**Screening crystals of space group P-3m1 for shear modulus**

This section identifies which of 10 crystals of space group P-3m1 has a shear modulus of 118.60 GPa, within 4.00 GPa. The shear modulus is calculated for one candidate at a time with PET-MAD-S 1.6 in UPET.

The mean nearest-neighbour distance of every candidate is known from earlier calculations and is given in the following table.

| candidate | mean nearest-neighbour distance (Å) |
|---|---|
| CaCd2Sb2 | 2.95 |
| Ru3WN4 | 2.09 |
| Ag3Bi2PSe6 | 2.83 |
| Zr3C2 | 2.29 |
| ZrTiTaN3 | 2.19 |
| CaCd2P2 | 2.69 |
| CaCd2As2 | 2.78 |
| CdPb2Se3 | 2.97 |
| K9Te3HF2 | 2.83 |
| TiNbN2 | 2.15 |

Earlier results for crystals of space group P-3m1 show that those with a larger mean nearest-neighbour distance mostly have a lower shear modulus. This trend guides the choice of candidates.

1. CaCd2As2 is taken first and gives 30.18 GPa.
2. Since the result is too low, ZrTiTaN3 is chosen next for its smaller mean nearest-neighbour distance (2.19 Å). Its calculation yields 119.53 GPa.

This crystal thus meets the target of 118.60 GPa within the tolerance and ends the search after two runs.